**A target electron affinity among sheets that contain selenium**

The search covers 12 sheets that contain selenium and seeks an electron affinity of 5.740 eV, within 0.080 eV. The electron affinity of each candidate is calculated separately with optB86b-vdW in VASP. All calculations start from structures relaxed beforehand with PBE+D3(BJ).

Earlier calculations provide the band gap for all candidates. These values are collected below.

```
candidate,form,band gap (eV)
W2TeSe3,2 layers,1.00
Bi4Te2Se3S,single layer,0.82
BiSbTe2Se,2 layers,0.41
SnSeS,3 layers,0.75
WSeS,single layer,1.79
PtSnSe2S2,single layer,1.19
WMoSe4,single layer,1.52
ZrSe3,single layer,0.26
GeSn3Se8,single layer,0.40
HfSe2,"turned 180°, Se over Hf",0.51
GaSe,single layer,1.98
GeSnSe4,2 layers,0.00
```

Within sheets that contain selenium, earlier results link a larger band gap to a smaller value of electron affinity in most cases. The candidates are chosen accordingly.

The calculation for GeSn3Se8, taken first, yields 5.599 eV. This result is too low, so the next candidate has a smaller band gap: ZrSe3, with 0.26 eV. It gives 5.082 eV. The result for ZrSe3 moved away from the target, against the rule of thumb, so the band gap does not account for everything. The search continues. To raise the value, the next candidate is GeSnSe4, with a smaller band gap of 0.00 eV. Its result is 5.748 eV. The crystal therefore meets the requirement, and no further candidate is examined.